The task is to find the share of Zr replaced by Hf at which ZrInC2 (P2/m) has a lattice parameter c of 8.1928 Å, to within 0.0030 Å, using calculations with PBEsol in GPAW 26.7.0. For this task, the runs have been set up at 0, 33.3, 66.7 and 100 % and at no other settings.

At 0 %, where we start, the calculation gives 8.2462 Å. Since the first run already sat at an end of the range and came out too high, the search can only move the other way. 66.7 % gives 8.2087 Å. A linear estimate from the last two runs puts the target at roughly 95 %. The nearest setting available is 100 %, which gives 8.1927 Å. That is close enough to the target of 8.1928 Å, and the search stops after three runs.